Goal: one of 16 crystals that contain aluminium with a band gap of 2.30 eV, within 0.10 eV. Candidates are calculated singly with PBE+D3 in SIESTA 5.4.2. The table gives the formation energy of each candidate, taken from earlier calculations.

| candidate | structure | formation energy (eV/atom) |
|---|---|---|
| AlGa3Sb4 | P-43m | -0.1711 |
| AlGa2InO6 | R3 | -2.0568 |
| Al2SbAs | P3m1 | -0.2949 |
| AlGa4SbAs4 | I-4m2 | -0.3377 |
| Al2InAsP2 | I-4m2 | -0.4574 |
| Al5SbAs4 | Cm | -0.4179 |
| AlGa4Sb5 | I-4 | -0.1749 |
| Al2AsP | R3m | -0.5650 |
| Al2PN | R3m | -0.7656 |
| AlGa4N5 | I-4 | -0.8805 |
| Al3As2P | Cmc2_1 | -0.5434 |
| Al2SeS | P-6m2 | -0.8462 |
| Al2Ga2SiO8 | C2/m | -2.5873 |
| Lu2AlGaO6 | R3 | -3.0303 |
| AlGa5As6 | Cm | -0.3812 |
| Al4SbAsP2 | Cm | -0.4367 |

Earlier results for crystals that contain aluminium show that those with a higher formation energy mostly have a smaller value of band gap. I use this to choose the next candidate.

1. I start with Al5SbAs4, which gives 1.19 eV.
2. Since this falls short, the next candidate should have a lower formation energy. I choose AlGa4N5, at -0.8805 eV/atom, and get 2.19 eV.
3. The result is below the target. Next is AlGa2InO6, with a lower formation energy of -2.0568 eV/atom, which gives 2.35 eV.

This crystal meets the target, and I end the search.